**Pressure as a means of setting the volume per atom of ZrTiSi2 (Pmmm)**

For ZrTiSi2 (Pmmm), we seek the pressure that yields a volume per atom of 16.2 Å³ to within 0.1 Å³, by means of PET-OMat-S calculations in UPET 0.3.1. Runs are available exclusively at 0, 2, 4, 6 and 8 GPa, and no intermediate settings were examined.

At 0 GPa, the first run returns 16.5 Å³. The present value is too high. Because pressure lowers the volume per atom, the appropriate next setting is 2 GPa, and this yields 16.2 Å³. The result agrees with 16.2 Å³ to within the tolerance, so the search ends here, after two runs in total.